Search over biaxial strain in the (0001) plane for ZnS (P6_3mc). Goal: band gap = 2.168 eV within 0.003 eV. Runs: revPBE, Elk. Relaxation was done separately, with PBE. Runs are available only at -1.6, -0.8, 0, +0.8 and +1.6 %.

First run at +1.6 % gives 2.021 eV. Result of the first run is below the target. That run already sat at the limit of the range, so the search can only move one way. 0 % gives 2.151 eV. Right direction, not far enough. Next at -0.8 %: 2.168 eV. That meets the tolerance. No further runs needed.

Summary of all runs above, oldest first:

| strain (%) | band gap (eV) |
|---|---|
| 1.6 | 2.021 |
| 0 | 2.151 |
| -0.8 | 2.168 |